### Adjusting biaxial strain in the (0001) plane to obtain a given density for PdTe2 (CdI2 type)

Using the unnamed code with PBEsol, I determine at which biaxial strain in the (0001) plane the density of PdTe2 (CdI2 type) is 8.37 g/cm³, to within 0.01 g/cm³. I can run the calculations only at the following settings: -1, 0, +1 and +2 %.

At +1 %, the first calculation yields 8.31 g/cm³.

The last run left the value too low. Given that stretching a crystal usually lowers its density, the next setting should be 0 %. With it I get 8.37 g/cm³.

This is within the tolerance, so I stop here.